### Value of biaxial strain in the (0001) plane giving a required effective hole mass for W3MoTe2Se6 (P3m1)

Runs with PBE+D3(BJ) in GPAW 26.7.0 determine at which biaxial strain in the (0001) plane the effective hole mass of W3MoTe2Se6 (P3m1) comes to 1.18 mₑ, within 0.02 mₑ. Runs are possible only at the following settings: -1.5, -0.75, 0, +0.75 and +1.5 %.

A first run at 0 % yields 0.97 mₑ. Too low, with no direction known from one run. A second run at −1.5 % yields 1.17 mₑ. That is close enough to the target, so the search stops here.